Young's modulus of HfB2 (P6/mmm) as a function of pressure

Target: a Young's modulus of 641.8 GPa for HfB2 (P6/mmm), within 3.0 GPa. Setting varied: pressure. Method: PBEsol in VASP. Only the settings 0, 2.5, 5 and 10 GPa can be used here, so any value in between has to be judged from these runs.

Starting at 0 GPa, we obtain 581.6 GPa. We began at the edge of the range of settings, and the value fell short. The search can only continue on the remaining side, and the next candidate is 5 GPa, giving 612.8 GPa.

A linear estimate from the last two runs puts the target near 9.6 GPa. We run at 10 GPa, the closest available setting, and get 642.9 GPa. That result is close enough to the target, and the search ends.